**Finding a crystal with a set band gap among crystals that contain indium**

Of 9 crystals that contain indium, we looked for one with a band gap of 0.438 eV to within 0.070 eV, calculating the band gap with LDA in CP2K for one candidate at a time. The geometries used here came from an earlier relaxation with r2SCAN. For guidance, the mean atomic mass was already available for every candidate, as listed.

```json
[
  {"candidate": "In4Ag5Sn (Cm)", "mean atomic mass (u)": 111.73},
  {"candidate": "GaIn2Sb3 (Imm2)", "mean atomic mass (u)": 110.77},
  {"candidate": "ScInO3 (R3c)", "mean atomic mass (u)": 41.55},
  {"candidate": "In5As4P (I-4m2)", "mean atomic mass (u)": 90.48},
  {"candidate": "GaInCdO4 (R3m)", "mean atomic mass (u)": 51.56},
  {"candidate": "Sc2Al3InCd3O12 (Cm)", "mean atomic mass (u)": 38.80},
  {"candidate": "GaIn5P6 (P-4m2)", "mean atomic mass (u)": 69.14},
  {"candidate": "AlInAs2 (Pmn2_1)", "mean atomic mass (u)": 72.91},
  {"candidate": "Sc6AlInN8 (P2)", "mean atomic mass (u)": 32.72}
]
```

In earlier results for crystals that contain indium, the band gap was mostly smaller when the mean atomic mass was higher. The candidates were chosen with this in mind.

We started with GaIn2Sb3, which gave 0.000 eV. To bring the value up, we picked In5As4P, with a lower mean atomic mass of 90.48 u, and obtained 0.000 eV. The value fell short of the target, so we moved to a lower mean atomic mass and took AlInAs2 (72.91 u), which gave 0.464 eV. This crystal was the one sought, which ended the search.